# Pressure needed for the target lattice parameter c of Si4Ge5Pb2C (P3m1)

At which pressure does the lattice parameter c of Si4Ge5Pb2C (P3m1) come to 24.5410 Å, within 0.0300 Å? We answer this with r2SCAN+rVV10 calculations in VASP 6.6.1. Only the settings 0, 1.5, 3, 4.5 and 6 GPa are available for runs.

The first run, at 0 GPa, gives 25.0455 Å. So far the result is too high, and pressure usually shortens the lattice parameters. The search therefore moves to 1.5 GPa, giving 24.7996 Å. By a straight line through the last two points, the target lies near 3.1 GPa. At 3 GPa, the closest available, the result is 24.6057 Å. The change went the right way but not far enough. Moving on to 4.5 GPa gives 24.4535 Å. Outcome: no suitable setting. The results for the neighbours 3 GPa and 4.5 GPa enclose 24.5410 Å, both outside the tolerance. 3 GPa is closest, giving 24.6057 Å. The line through both results meets the target at roughly 3.6 GPa.